**A search over the share of Bi replaced by Sb for a given density of states near the Fermi level of PdPt3Bi8 (R-3)**

Task: find the share of Bi replaced by Sb that gave PdPt3Bi8 (R-3) a density of states near the Fermi level of 0.431 states/eV per atom, to within 0.007 states/eV per atom. The calculations were done with PBE in VASP 6.6.1. Only 0, 12.5, 62.5, 87.5 and 100 % were open to calculation, so the answer had to be chosen from among these values.

A first run was made at 62.5 %. It gave 0.335 states/eV per atom.

The value was too low. Since one run could not tell us the direction, we tried 0 % next and obtained 0.434 states/eV per atom.

The value was within the tolerance of the target, which ended the search.